At which strain along [010] under uniaxial stress does the band gap of Si (Cmcm) reach 0.44 eV? We allow a tolerance of 0.01 eV and find the answer with PBE calculations in VASP 6.6.1. To answer this, we work with a short list of settings: -3.6, -2.4, -1.2 and 0 %. No other settings can be used for the runs.

The search starts at 0 %, where the result is 0.51 eV. With -1.2 %, the next run gives 0.45 eV. We chose this setting because the first run, made at one end of the range, gave a value that was too high, which leaves only the settings on one side. So the answer is -1.2 %, where the value is 0.45 eV. We reached the target of 0.44 eV in two runs.